The task is to find the pressure at which HgH4C3I2N (P-1) has a lattice parameter c of 10.72 Å, within 0.03 Å. The calculations use rVV10 in the unnamed plane-wave code. The available settings are limited to 0, 2, 4 and 8 GPa.

The search begins at 4 GPa, which gives 10.60 Å. So far the value is too low. It is known that pressure usually shortens the lattice parameters. This points to 2 GPa as the next setting. The result is 10.73 Å. This lies within the tolerance. The search ends after two runs. An exact value of 10.72 Å would lie at about 2.15 GPa, by interpolation between the runs.